Finding the biaxial strain in the (001) plane that gives GeO2 (Pbcn) the wanted volume per atom

At which biaxial strain in the (001) plane does the volume per atom of GeO2 (Pbcn) reach 9.302 Å³, within 0.020 Å³? We answer this with r2SCAN calculations in the unnamed plane-wave code. We pick the answer from -1.5, -0.75, 0, +0.75 and +1.5 %, because those are the only settings we can run.

At 0 %, the first calculation yields 9.126 Å³.
With the value too low, we turn to +1.5 %, because stretching a crystal usually gives it more volume. This run gives 9.307 Å³.
That is close enough to the target of 9.302 Å³, and the search ends.
Interpolating between the runs, exactly 9.302 Å³ lies at about +1.459 %.